This search looks for the share of I replaced by Cl that brings the volume per atom of IF3 (Cmc2_1) to 15.58 Å³ (tolerance 0.09 Å³). Calculations use PET-MAD-S 1.6+D3(BJ) in UPET. The available settings are limited to 25, 50, 75 and 100 %, and the answer must be sought among these.

Run 1 at 25 % gives 16.25 Å³. Since the first run already used an extreme setting and its value was too high, the search can only move one way. 75 % is next and gives 15.16 Å³. Going by a linear estimate, about 56 %. The nearest setting is 50 %, giving 15.58 Å³. Close enough to 15.58 Å³, so we're done.

For the record, every run described so far is listed below in the order it was done.

| share replaced (%) | volume per atom (Å³) |
|---|---|
| 25 | 16.25 |
| 75 | 15.16 |
| 50 | 15.58 |